The target is a minimum direct gap of 2.9 eV, within 0.1 eV. The candidates are 15 crystals of two elements. One candidate at a time is calculated with rVV10 in VASP.

The mean nearest-neighbour distance of every candidate is known from earlier calculations. It is listed below.

```
candidate          mean nearest-neighbour distance (Å)
GaSe (R3m)                                      2.4991
AsS2 (C2/m)                                     2.2274
BN (zinc blende)                                1.5748
ZnS (wurtzite)                                  2.3638
Te2C (Pa-3)                                     1.9334
MgS (zinc blende)                               2.4608
HfSe2 (CdI2 type)                               2.7074
AlN (zinc blende)                               1.9115
BP (Fmm2)                                       1.8562
InP (wurtzite)                                  2.5875
ZrS2 (R-3m)                                     2.5896
C5F4 (P2_1/c)                                   1.3657
PbS (rock salt)                                 3.0145
WTe2 (P6_3/mmc)                                 2.7744
BiS2 (C2/m)                                     2.4838
```

For crystals of two elements, the mean nearest-neighbour distance and the minimum direct gap tend to move in opposite directions. A larger mean nearest-neighbour distance usually means a smaller minimum direct gap. The search uses this pattern. The calculation for ZrS2 comes first. Its minimum direct gap is 1.4 eV. A result that is too low calls for a smaller mean nearest-neighbour distance. The candidate AsS2 has 2.2274 Å. It yields 1.2 eV. The calculation for AsS2 did not bring the target closer. Clearly the mean nearest-neighbour distance does not decide alone. The search continues. A result that is too low calls for a smaller mean nearest-neighbour distance. The candidate BP has 1.8562 Å. It yields 0.9 eV. The result for BP moved away from the target. This runs against the rule of thumb. So the mean nearest-neighbour distance is not all that counts. The search goes on. A result that is too low calls for a smaller mean nearest-neighbour distance. The candidate C5F4 has 1.3657 Å. It yields 2.9 eV. With this result the search is complete after four runs. This crystal is the answer.